## Candidates among crystals that contain arsenic for a wanted minimum direct gap

Here is how I searched 9 crystals that contain arsenic for a minimum direct gap of 2.244 eV, within 0.080 eV. The runs used optB88-vdW in SIESTA, one candidate at a time. All crystal structures come from an earlier relaxation with PBE.

The table lists the mean atomic mass of each candidate. These values were known beforehand.

```json
[
  {"candidate": "Ca3BAsO3", "structure": "P6_3/mmc", "mean atomic mass (u)": 31.75},
  {"candidate": "Sr3BAsO3", "structure": "P6_3/mmc", "mean atomic mass (u)": 49.57},
  {"candidate": "Sc2AsPO8", "structure": "I-4m2", "mean atomic mass (u)": 26.98},
  {"candidate": "Ba3BAsO3", "structure": "P6_3/mmc", "mean atomic mass (u)": 68.21},
  {"candidate": "Ga2BAsN4", "structure": "Pm", "mean atomic mass (u)": 35.15},
  {"candidate": "BaGa2As2", "structure": "P2_1/c", "mean atomic mass (u)": 85.32},
  {"candidate": "SrZn2As2", "structure": "P-3m1", "mean atomic mass (u)": 73.64},
  {"candidate": "AlGa2As3", "structure": "Imm2", "mean atomic mass (u)": 65.20},
  {"candidate": "AlGaInAs3", "structure": "Imm2", "mean atomic mass (u)": 72.72}
]
```

Among crystals that contain arsenic, a higher mean atomic mass mostly goes with a smaller minimum direct gap. That guides the choice here.

First up was Ga2BAsN4. The result was 1.673 eV.

That is too low, so I picked a crystal with a lower mean atomic mass: Sc2AsPO8, at 26.98 u. It gave 3.690 eV.

The last two results, on a straight line, call for a mean atomic mass near 32.84 u. Among the remaining crystals, Ca3BAsO3 is closest with 31.75 u. Its result was 2.276 eV.

That matches 2.244 eV within the tolerance. This is the one. It took three runs.